Finding a basal-plane lattice thermal conductivity at 300 K match among crystals of space group P6_3/mmc

Target: basal-plane lattice thermal conductivity at 300 K of 130.70 W/(m K), tolerance 2.00 W/(m K), among 9 crystals of space group P6_3/mmc. Basal-plane lattice thermal conductivity at 300 K is computed per candidate, using PET-MAD-S 1.6 in UPET. Mean atomic mass is already known for all candidates:

| candidate | mean atomic mass (u) |
|---|---|
| MgMoN2 | 37.1 |
| LiNbS2 | 41.0 |
| ScAgO2 | 46.2 |
| CaSe | 59.5 |
| Si | 28.1 |
| NaNbS2 | 45.0 |
| NaNbO2 | 37.0 |
| GaAgO2 | 52.4 |
| NaNbSe2 | 68.5 |

For crystals of space group P6_3/mmc, a higher mean atomic mass has mostly gone with a lower basal-plane lattice thermal conductivity at 300 K in earlier results. That trend steers the selection.

Starting point ScAgO2, result 20.10 W/(m K). This lies below the target. A crystal with a lower mean atomic mass is tried next: Si, at 28.1 u. The result is 130.63 W/(m K). The result is close enough to 130.70 W/(m K), so this crystal is the one. Search finished.